# Tuning the maximum zone-centre phonon frequency without LO shift of NiAs (NiAs type) by pressure

A series of PBEsol calculations in Quantum ESPRESSO 7.5 was undertaken to establish the pressure at which the maximum zone-centre phonon frequency without LO shift of NiAs (NiAs type) lies within 2 cm⁻¹ of 310 cm⁻¹. Only the settings 0, 2.5, 5, 7.5 and 10 GPa are open to calculation in the present work.

The initial run was made at 0 GPa and produced 298 cm⁻¹. The starting setting was the most extreme one available. Its value fell short of the target. Settings on the far side do not exist, so the search moved the other way. With 5 GPa, the value is 315 cm⁻¹. A straight line through the last two runs reaches the target at about 3.5 GPa. The nearest available setting is 2.5 GPa, which gave 307 cm⁻¹. No setting meets the tolerance. The neighbouring settings 2.5 GPa and 5 GPa give results on either side of the target of 310 cm⁻¹, but neither lies close enough to it. The closer of the two is 2.5 GPa, at 307 cm⁻¹. Linear interpolation between the two results places the target at approximately 3.4 GPa.

The runs described above are listed below in the order in which they were carried out.

```
pressure (GPa)	max. phonon at Γ, no LO shift (cm⁻¹)
0	298
5	315
2.5	307
```